Which of 12 crystals of space group P3m1 has a minimum direct gap of 0.986 eV, within 0.080 eV? The minimum direct gap is calculated with LAK in VASP, one candidate at a time. These calculations start from structures relaxed beforehand with PBEsol. The mean atomic mass of each candidate is already known. The table lists it.

\begin{tabular}{lr}
\hline
candidate & mean atomic mass (u) \\
\hline
CdHg3S4 & 105.30 \\
AlGaSbAs & 73.35 \\
Zn3Hg3SeS5 & 86.43 \\
AlGaSbP & 62.36 \\
AlIn2SbAs2 & 88.04 \\
Cd2TeSe & 107.85 \\
La3YO6 & 60.16 \\
InAlN2 & 42.45 \\
Al2In2AsP3 & 56.43 \\
Cd4TeSe2S & 95.91 \\
Cd5HgTeSe5 & 107.09 \\
ZnCd5SeS5 & 72.23 \\
\hline
\end{tabular}

Among crystals of space group P3m1, earlier results link a higher mean atomic mass to a smaller minimum direct gap in most cases. This guides the search.

First comes InAlN2. Its result is 1.319 eV.

The result is too high. We turn to a higher mean atomic mass and choose Al2In2AsP3 (56.43 u). It yields 2.253 eV.

Al2In2AsP3 does not follow the rule of thumb. Its result is further from the target. Other factors besides the mean atomic mass must matter. We go on. Since the result is too high, ZnCd5SeS5 comes next. Its mean atomic mass of 72.23 u is higher. The calculation gives 1.664 eV.

By a straight line through the last two results, the target needs a mean atomic mass of about 90.42 u. We pick AlIn2SbAs2, whose mean atomic mass of 88.04 u is closest. It gives 0.212 eV.

A straight line through the last two results puts the target at a mean atomic mass of about 79.61 u. Of the crystals left, AlGaSbAs comes nearest, with 73.35 u. It gives 0.932 eV.

AlGaSbAs gives 0.932 eV, which meets the target of 0.986 eV.